## Tuning the lattice parameter c of MgTe (R3m) by share of Mg replaced by Cd

The task is to find the share of Mg replaced by Cd at which the lattice parameter c of MgTe (R3m) reaches 11.520 Å, within 0.010 Å. This is determined by calculations with HSE06 in the unnamed plane-wave code. Permitted settings for the runs: 0, 16.7, 66.7, 83.3 and 100 %.

The search starts at 100 %, with a result of 11.698 Å.

Run 1 was made at an extreme setting. Its result exceeds the target, which leaves the settings on one side as the only candidates. 66.7 % follows and yields 11.626 Å.

A linear estimate from the last two points puts the target near 18 %. The run at 16.7 %, the closest available setting, gives 11.513 Å.

Result: 16.7 %, with 11.513 Å. The target of 11.520 Å is met after three runs.